# Screening crystals of two elements by mean nearest-neighbour distance

This search asks which of 10 crystals of two elements has a mean nearest-neighbour distance of 2.53 Å to within 0.01 Å. Candidates are calculated one by one with LDA, using SIESTA 5.4.2.

Each candidate's mean atomic mass is available in advance, as listed below.

| candidate | structure | mean atomic mass (u) |
|---|---|---|
| AlCu2 | I4/mmm | 51 |
| TaS | NiAs type | 107 |
| AlAu | CsCl type | 112 |
| BH3 | ReO3 type | 3 |
| AuSb2 | Pa-3 | 147 |
| ZnSn3 | P6_3/mmc | 105 |
| Ge9Sn | Imm2 | 77 |
| AlCu3 | Pmmn | 54 |
| TaPd2 | Immm | 131 |
| FeNi | R-3m | 57 |

For crystals of two elements, earlier results suggest that the mean atomic mass and the mean nearest-neighbour distance tend to rise together. That helps in choosing which candidate to try.

Our first choice is TaPd2, with a result of 2.74 Å.

Too high, so we pick a lower mean atomic mass. For AlAu, with 112 u, we get 2.73 Å.

This is too high, so we go to a crystal with a lower mean atomic mass: ZnSn3, whose mean atomic mass is 105 u. It gives 3.13 Å.

The rule of thumb fails for ZnSn3, whose result lies further from the target. So the mean atomic mass is only part of the story, and we go on. We need a lower value, so we choose AlCu2 with its lower mean atomic mass of 51 u. It gives 2.48 Å.

A straight line through the last two results puts the target at a mean atomic mass of about 55 u. Of the crystals left, AlCu3 comes nearest, at 54 u, and gives 2.52 Å.

This is the crystal we were after, which ends the search after five runs.